### Looking among crystals of space group I-42m for a set maximum zone-centre phonon frequency without LO shift

The search covers 9 crystals of space group I-42m, looking for a maximum zone-centre phonon frequency without LO shift of 499.34 cm⁻¹ give or take 5.00 cm⁻¹. Each candidate is calculated in turn, with PBEsol in VASP 6.6.1. From earlier calculations, the candidates have the following values of bulk modulus.

```
candidate   bulk modulus (GPa)
Si7Sn                     84.6
Mg2AlAgTe4                42.2
Al4Sb3As                  57.7
Ag2HgSnSe4                53.6
Al4AsP3                   83.1
AlIn3Sb4                  45.0
AlIn3As4                  59.7
AlIn3P4                   71.5
GaInCu2S4                 81.9
```

Earlier results suggest a rule for crystals of space group I-42m. Those with a higher bulk modulus mostly show a higher maximum zone-centre phonon frequency without LO shift, and the next candidate is picked accordingly.

For Mg2AlAgTe4, the first candidate, the maximum zone-centre phonon frequency without LO shift is 304.12 cm⁻¹.

That is too low, so next comes a crystal with a higher bulk modulus: GaInCu2S4, at 81.9 GPa. It gives 356.11 cm⁻¹.

The result falls short. Choosing a higher bulk modulus leads to Si7Sn (84.6 GPa), which gives 499.26 cm⁻¹.

This is the crystal that was looked for, so the search ends here.